The work function of films that contain silicon and the search for a wanted value

The target is a work function of 3.7 eV, with a tolerance of 0.1 eV, and the candidates are 15 films that contain silicon. Their work function is calculated one by one with LDA in VASP.

Earlier calculations provide the mean nearest-neighbour distance of each candidate, and the table below summarises them.

| candidate | crystal structure | film | mean nearest-neighbour distance (Å) |
|---|---|---|---|
| Co2NiSi6(11-20) | P-3m1 | 3.8 Å | 2.26 |
| MoSi2(0001) | P6_222 | 6.6 Å | 2.50 |
| LaMgSi(110) | I4_1md | 6.1 Å | 2.74 |
| TiSi2(001) | – | 8 Å, Ti at the surface | 2.49 |
| Ti2Al3Si(001) | – | 12 Å, Si at the surface | 2.69 |
| CoNi2Si6(100) | Immm | 3.8 Å | 2.27 |
| Co3Ni2Si10(100) | C2/m | 10.8 Å | 2.26 |
| PtIrSi2(100) | – | 7 Å, Ir at the surface | 2.34 |
| NiPdSiGe(010) | Pmc2_1 | 11.8 Å | 2.33 |
| CoNiSi4(001) | C2/m | 6.4 Å | 2.27 |
| MnSiSb2(11-20) | P3m1 | 4.0 Å | 2.63 |
| AlMoSi(001) | – | 8 Å, Al at the surface | 2.57 |
| TiMoSi2(010) | P2_1/m | 4.0 Å | 2.50 |
| TaWSi(010) | – | 9 Å, Ta at the surface | 2.52 |
| Ru5Si3(100) | Pbam | 7.8 Å | 2.39 |

The choice was guided by a trend seen in earlier results for films that contain silicon, namely that a larger mean nearest-neighbour distance mostly comes with a smaller work function. The search begins with TiMoSi2(010), for which the calculation gives 4.5 eV. As this is above the target, the next candidate is LaMgSi(110), whose mean nearest-neighbour distance of 2.74 Å is larger. Its calculation yields 3.7 eV. This crystal therefore meets the target of 3.7 eV, and no further candidates need to be examined.